Screening point defects in crystals that contain oxygen for a target change in volume per atom

Among 9 point defects in crystals that contain oxygen, one with a change in volume per atom of −3.04 %, within 0.30 %, is sought. The change in volume per atom is obtained with r2SCAN in the unnamed code, one candidate per run. Earlier calculations give the distance to the site's neighbours for every candidate, as shown in the following table.

| candidate | crystal structure | defect | mean distance to neighbours (Å) |
|---|---|---|---|
| YVO4 | I4_1/a | P-doped, cell of 24 atoms | 2.1677 |
| Al2O3 | R-3c | P-doped, cell of 40 atoms | 2.1886 |
| La2Lu2Y2O9 | P3m1 | N-doped, cell of 45 atoms | 2.2936 |
| SnO2 | Pbcn | 12.5% Mn | 1.9349 |
| CaTiO3 | Pnma | 25% Ta | 1.9825 |
| GeNi2O4 | spinel | H-doped, cell of 28 atoms | 1.5752 |
| VO2 | rutile | 12.5% F | 2.1050 |
| LiNbO2 | P6_3/mmc | Br-doped, cell of 32 atoms | 2.9899 |
| LaY3O6 | P3m1 | Zr-doped, cell of 40 atoms | 2.1232 |

Earlier results for point defects in crystals that contain oxygen show that those with a larger distance to the site's neighbours mostly have a larger change in volume per atom. This guides the choice of the next candidate. CaTiO3 with 25% Ta is calculated first and gives 2.66 %. The result is too high, so the next candidate has a smaller distance to the site's neighbours: SnO2 with 12.5% Mn, at 1.9349 Å. It gives −3.00 %. This is within the tolerance. The search ends after two runs with this crystal.